## Finding the biaxial strain in the (0001) plane that gives Ta2Co9Mo (R3m) a chosen strain normal to the plane

The task is to find the biaxial strain in the (0001) plane that brings the strain normal to the plane of Ta2Co9Mo (R3m) to −0.7 %, within 0.1 %. Each run is an LDA calculation in SIESTA. Runs are available only at -1.6, -0.8, +0.8 and +1.6 %.

The starting point is +0.8 %. There the value is −0.5 %. At this point the value is too high. A known fact helps here: a crystal that is stretched in a plane usually gets thinner across it. It points the search toward +1.6 %. The value for +1.6 % is −1.0 %. Consider the neighbours +0.8 % and +1.6 %. One result lies below −0.7 %, the other above. Both lie outside the tolerance. The closer of the two is +0.8 %, at −0.5 %. Drawing a straight line between them gives about +1.12 % for the target.